# How the thickness of a film with (001) faces sets the density of states near the Fermi level of V2Cl (C222)

Suppose we need the density of states near the Fermi level of V2Cl (C222) to be 1.695 states/eV per atom, to within 0.050 states/eV per atom. At which thickness of a film with (001) faces does that happen? Calculations with PBE in VASP can tell us. You cannot pick any value you like here. Runs are possible at 5.7, 11.5, 17.2 and 23 Å, and at no other settings.

Starting at 23 Å, the result is 1.352 states/eV per atom. The first run already used a setting at the end of the range, and its value came out too low. That leaves only the settings on one side of it, so the next run uses 11.5 Å. It gives 1.699 states/eV per atom. Here the result matches the target of 1.695 states/eV per atom within the tolerance, and the search ends.